The question addressed was at which strain along [0001] under uniaxial stress the mean nearest-neighbour distance of Ge7Pb (P3m1) attains 2.519 Å, within 0.001 Å. It was answered by SevenNet-0 calculations performed with SevenNet. Only the settings -2, -1, 0, +1 and +2 % can be used for the runs.

Initially, -2 % was used, and 2.517 Å was obtained. So far the result is too low. It is known that stretching a crystal usually moves its atoms apart. Accordingly, 0 % is chosen as the next setting, and 2.524 Å is obtained. A linear estimate from the two most recent runs gives about -1.4 %. Since -1 % is the nearest available setting, it was used. The result was 2.519 Å. This lies within the tolerance, and the search is ended.

In the table below, each run described above is given in the order of execution.

| strain (%) | mean nearest-neighbour distance (Å) |
|---|---|
| -2 | 2.517 |
| 0 | 2.524 |
| -1 | 2.519 |